In this exercise we look among 14 crystals that contain tellurium for one with a volume per atom of 24.02 Å³, within 0.30 Å³. The volume per atom is calculated for one candidate at a time with PBEsol in Quantum ESPRESSO.

The mean atomic mass of every candidate is known in advance and is given in the following table.

| candidate | mean atomic mass (u) |
|---|---|
| Zn3Cd2Te2S3 (R3m) | 77.2 |
| ZnTe (zinc blende) | 96.5 |
| Mg4Te3Se (P-4m2) | 69.9 |
| ZnBe3Te4 (R3m) | 75.4 |
| Pb2TeS (R-3m) | 143.5 |
| Y2Tl2Te3S (Cm) | 125.2 |
| Cd2SnPb2Te5 (R3m) | 139.6 |
| Hg4Te3Se (R3m) | 158.0 |
| In2TeSe (P4/mmm) | 109.1 |
| Zn5Cd2Te7 (R3m) | 103.2 |
| TlAgTe (Pnma) | 146.6 |
| B2Te5 (I4/m) | 94.2 |
| Na2Mg2TeC (Pmm2) | 39.0 |
| Zn3PbTe4 (P-43m) | 114.2 |

We can guide the search with a trend seen in earlier results for crystals that contain tellurium: where the mean atomic mass is higher, the volume per atom is mostly larger as well. As a first candidate we take Zn5Cd2Te7, which gives 29.69 Å³. Too high. A crystal with a lower mean atomic mass should bring us closer, so we try Mg4Te3Se with 69.9 u, which gives 31.39 Å³. Contrary to the rule of thumb, Mg4Te3Se takes us further from the target. Clearly the mean atomic mass does not decide everything, and the search goes on. Because the value is above the target, we look for a lower mean atomic mass and take Na2Mg2TeC (39.0 u). Its result is 23.93 Å³. With this result the search is over, because this crystal is the one being sought.